## Screening crystals that contain titanium for a target formation energy

Target: a formation energy of −0.621 eV/atom, within 0.090 eV/atom, among 12 crystals that contain titanium. Each candidate is calculated in turn with PBE in the unnamed code.

The table lists the volume per atom of the candidates, taken from earlier calculations.

```
candidate    structure  volume per atom (Å³)
ZrTiSe4           Pmmn                28.763
Ti3Co3SiGe2      P-62m                13.477
Ti2Ge2TeO         P4mm                16.958
BaSrTiRuO6       F-43m                12.654
TiAl3Ru2          Pmmm                14.453
NaLaTi2O6       P4/mmm                11.906
YbTiWO6           P4mm                13.115
Hf2TiMoSi4        Pmm2                16.353
ZrTi2Pb3O9        P4mm                14.448
TiNb2Mn3P6       P-31m                14.430
SrTi2SnO6          R32                12.200
TiTaO4            Cmmm                11.433
```

In crystals that contain titanium, earlier results link a larger volume per atom mostly to a higher formation energy. This trend guides which candidate comes next.

The first candidate is SrTi2SnO6, with a formation energy of −2.666 eV/atom.

Too low, so we move to a larger volume per atom: Ti2Ge2TeO, with 16.958 Å³, gives −0.658 eV/atom.

The result meets the target of −0.621 eV/atom within tolerance, and the search ends with this crystal after two runs.